Among 11 crystals that contain aluminium, a crystal with a formation energy of -0.174 eV/atom (tolerance 0.020 eV/atom) was sought. Each candidate was calculated in turn with PBE in VASP.

Earlier calculations had given the following values of volume per atom for the candidates.

| candidate | volume per atom (Å³) |
|---|---|
| DyAl3Ni2 (P6/mmm) | 15.9 |
| Al2Ni (Immm) | 13.5 |
| CaLuAl4Ge4 (P2/m) | 21.1 |
| Al2Ga3InSb4As2 (Cm) | 28.9 |
| TbAl2Ni9 (I4_1/amd) | 12.7 |
| HfAl2Ni2 (Pbcm) | 14.4 |
| Al2GaInSb2As2 (Cc) | 28.1 |
| ZnAl4CdO8 (F-43m) | 10.3 |
| Al4NiRhMo2 (R-3m) | 14.1 |
| NbAlRu2 (P4/mmm) | 14.8 |
| AlGa4Sb4As (Cm) | 28.8 |

The choice was guided by earlier results for crystals that contain aluminium, among which a larger volume per atom mostly went with a higher formation energy. Run one was done for DyAl3Ni2 and gave -0.659 eV/atom. The value was below the target. Al2GaInSb2As2 followed, with a larger volume per atom of 28.1 Å³, and yielded -0.239 eV/atom. With the result too low, the search moved to a larger volume per atom: AlGa4Sb4As (28.8 Å³), which gave -0.187 eV/atom. This crystal fulfilled the target, -0.174 eV/atom, and the search ended after three runs.